### Locating a target transverse speed of sound among crystals that contain selenium

This search covers 10 crystals that contain selenium, and the aim is a transverse speed of sound of 1.80 km/s within 0.03 km/s. Candidates are calculated one by one with SevenNet-l3i5 in SevenNet 0.13.0.

For each candidate, the volume per atom is already known from earlier calculations:

```
candidate            volume per atom (Å³)
Tl3BiSe3 (R3m)                     32.924
Zn2SeS (P3m1)                      21.980
Al3Ga5Te2Se2S4 (P1)                27.072
W3SeO12 (R-3)                      12.599
CrCo2Se4 (C2/m)                    17.461
ThSeO (P4/nmm)                     19.352
Cd5SeS4 (C2/m)                     21.471
GaInSe2 (P2/m)                     24.468
ZnCu2GeTe3Se (P1)                  26.505
Mg4Hg2TeSe5 (P3m1)                 29.352
```

Among crystals that contain selenium, a larger volume per atom has mostly gone with a lower transverse speed of sound in earlier results. The choice of candidates follows this trend.

1. The search opens with GaInSe2, which gives 1.86 km/s.
2. Since the result is above the target, the next candidate has a larger volume per atom. The choice is ZnCu2GeTe3Se (26.505 Å³), which gives 1.81 km/s.

Here the search stops, since this crystal meets the target within the tolerance.